Task: among 14 crystals of space group P3m1, find one with a maximum zone-centre phonon frequency without LO shift of 704.84 cm⁻¹, within 20.00 cm⁻¹. I compute one candidate at a time, using PBEsol in VASP 6.6.1. Earlier calculations give the volume per atom of each candidate:

```
candidate   volume per atom (Å³)
TaNbC                       13.7
HfSnSO                      18.0
TaNbGe                      17.7
Si7SnC8                     11.0
Al3GaAs2P2                  21.6
Ga2BAs3                     19.6
In4AsP3                     26.1
In2BAsP2                    21.4
Cu2AsBr                     19.7
HfZnN2                      11.8
TaNbSi                      17.2
YAgSe2                      25.3
Ag2PbAsI                    26.7
YAuSO                       22.2
```

Among crystals of space group P3m1, a larger volume per atom has mostly gone with a lower maximum zone-centre phonon frequency without LO shift in earlier results. This guides my choice. I begin with In4AsP3 and get a maximum zone-centre phonon frequency without LO shift of 325.26 cm⁻¹. That is below the target. Next is TaNbGe, with a smaller volume per atom of 17.7 Å³. Result: 277.74 cm⁻¹. TaNbGe went the wrong way, contrary to the rule of thumb. The volume per atom does not decide everything. The search goes on. Since the value is below the target, a candidate with a smaller volume per atom is chosen: Si7SnC8, at 11.0 Å³. Its result is 930.97 cm⁻¹. A linear estimate gives a volume per atom of about 13.3 Å³. Among the remaining candidates, TaNbC is closest with 13.7 Å³. It gives 651.41 cm⁻¹. Linear estimate: the target lies near a volume per atom of 13.2 Å³. The closest remaining candidate is HfZnN2 (11.8 Å³), which gives 701.94 cm⁻¹. That is the crystal sought. I needed five runs to find it.